This search targets a lattice parameter a of 7.5404 Å (within 0.0060 Å) for ZnAlSbTe (R3m), varying the share of Zn replaced by Mg. All runs use HSE06 in VASP 6.6.1. Runs can be performed at 0, 33.3, 66.7 and 100 %, but not at any intermediate setting.

The first calculation, at 66.7 %, yields 7.6367 Å. This is too high, and one run does not show which way to go, so we try 100 %, which gives 7.6699 Å. The last step went the wrong way, so we try 33.3 %, on the other side, which gives 7.5931 Å. Going further in the same direction, to 0 %, yields 7.5438 Å. This lies within the tolerance, which completes the search.